Worked exercise: from a list of 12 crystals that contain germanium, identify one with a minimum direct gap of 2.18 eV, give or take 0.10 eV. The calculations use optB86b-vdW in VASP 6.6.1 and are done one by one. The crystal structures had been relaxed beforehand with PBEsol. Each candidate's mean atomic mass is available in advance, and the values are set out below.

```
candidate           mean atomic mass (u)
Ge2TeS (Cm)                         76.2
GeSnSeS3 (P1)                       61.1
GePbSeS3 (P1)                       75.8
Ba2SiGeF12 (C2/m)                   37.7
SiGe (Pm)                           50.4
Ba2GeSnO6 (P4/mmm)                  56.2
ZrGePb2O6 (Amm2)                    67.4
Ge2N2O (Cc)                         37.9
Ge3N4 (Fd-3m)                       39.1
GeTe (R3m)                         100.1
Ba2GePbF12 (C2/m)                   48.9
SiGe (zinc blende)                  50.4
```

In earlier results for crystals that contain germanium, those with a higher mean atomic mass have mostly had a smaller minimum direct gap, so we choose candidates with this in mind.

The first candidate is Ge2TeS, whose minimum direct gap comes out at 0.47 eV.

Since the value is too low, we choose Ba2GeSnO6, with a lower mean atomic mass of 56.2 u, and obtain 0.57 eV.

Too low, so a lower mean atomic mass is wanted. We take Ge2N2O (37.9 u), which yields 2.68 eV.

From a linear estimate, a mean atomic mass of about 42.2 u should hit the target. Of the remaining crystals, Ge3N4 is closest at 39.1 u, and its result is 2.23 eV.

This is the crystal we were looking for, so the search ends here.